For CuS (P6_3mc), the question is which biaxial strain in the (0001) plane gives a density of 4.795 g/cm³, to within 0.010 g/cm³. It is answered with PBEsol calculations in VASP. Calculations are restricted to -2.4, -1.2, 0, +1.2 and +2.4 %, with no values in between.

First run: 4.705 g/cm³ at 0 %. -1.2 % is chosen next because the value is too low and stretching a crystal usually lowers its density. It gives 4.755 g/cm³. The straight line through the two most recent runs meets the target at about -2.2 %. At -2.4 %, the nearest setting, the result is 4.801 g/cm³. This is within the tolerance, so the search ends.